**Determination of the strain along [001] under uniaxial stress at which LiF (rock salt) attains a target transverse strain**

For LiF (rock salt), the strain along [001] under uniaxial stress giving a transverse strain of −0.20 %, with a tolerance of 0.03 %, was searched for. The calculations were carried out at the PBEsol level using Quantum ESPRESSO. Only the settings -1, -0.5, +0.5 and +1 % can be used for the runs.

The search was started at +0.5 %. The result was −0.13 %. So far the result is too high. It is known that a crystal that is stretched in one direction usually shrinks across it. Accordingly, +1 % is chosen as the next setting, and −0.26 % is obtained. No setting reaches the target within the tolerance. The target of −0.20 % lies between the results for the neighbouring settings +0.5 % and +1 %, but neither result is close enough. The closest is obtained with +1 %, at −0.26 %. A straight line between the two results reaches the target at about +0.77 %.